The aim is to find the uniaxial strain along z at which HfN (rock salt) has a pressure of −3.8 GPa, within 0.3 GPa. Each run is an r2SCAN calculation in the unnamed plane-wave code. Runs are possible at +0.5, +1, +1.5, +2, +2.5 and +3 % only.

Run 1, at +1 %: −2.7 GPa. Because stretching a crystal lowers the pressure in it, a value that is too high calls for a move toward +2 %. That run gives −5.1 GPa. A linear estimate from the last two runs puts the target near +1.46 %. The next run is at +1.5 %, the closest setting available, and gives −3.9 GPa. That meets the target of −3.8 GPa. Search complete.